# Screening crystals that contain iridium by density of states near the Fermi level

We have 14 crystals that contain iridium and want the one whose density of states near the Fermi level is 0.54 states/eV per atom, give or take 0.02 states/eV per atom. Using PBE in CP2K 2026.2, we compute the density of states near the Fermi level candidate by candidate. For reference, these are the mean nearest-neighbour distances of the candidates from earlier calculations.

| candidate | structure | mean nearest-neighbour distance (Å) |
|---|---|---|
| Ni2IrSi6 | Immm | 2.363 |
| TaAgIrMo | Pmm2 | 2.798 |
| Al3Cu3Ir2 | P-6m2 | 2.475 |
| Al3CuIrMo3 | P3m1 | 2.592 |
| TiIrO3 | R3c | 2.002 |
| NiIr3Si2Ge2 | Pm | 2.409 |
| AlPt2Ir2As | P4mm | 2.455 |
| LaIrSi3 | I4mm | 2.554 |
| ScIrSi3 | I4mm | 2.453 |
| Al2CoIr | P2_1 | 2.438 |
| IrWO5 | Amm2 | 1.893 |
| NiIrSi2 | Pmm2 | 2.376 |
| IrRu | P4/mmm | 2.709 |
| Al4Ni2IrRu | R-3m | 2.553 |

Earlier results for crystals that contain iridium show that those with a larger mean nearest-neighbour distance mostly have a higher density of states near the Fermi level. We use this to guide the choice.

First up is TaAgIrMo, with a density of states near the Fermi level of 0.80 states/eV per atom. Above the target, so we choose Al4Ni2IrRu, whose mean nearest-neighbour distance of 2.553 Å is smaller, and obtain 0.55 states/eV per atom. That is within the tolerance, so the search is over.